At which thickness of a film with (11-20) faces does the work function of ZrTiN2 (R-3m) come to 2.917 eV, within 0.010 eV? Calculations with optB88-vdW in SIESTA are used to answer this. Prior to these calculations, the structures were relaxed with PBE. Runs can be performed at 4.7, 6.3, 7.8 and 9.4 Å, and at no other setting.

At 9.4 Å, the first run yields 2.635 eV.
The first run used the extreme setting at one end of the available range, and its value was already too low. Only settings on one side of it could therefore raise the value, and the next run used 7.8 Å, which gave 2.638 eV.
The last change moved toward the target but fell short, so the next run is at 6.3 Å, further in the same direction. It gives 2.808 eV.
The result approached the target without reaching it. The next run, at 4.7 Å, continues in that direction and gives 2.919 eV.
This is within the tolerance, and the search was stopped after four runs.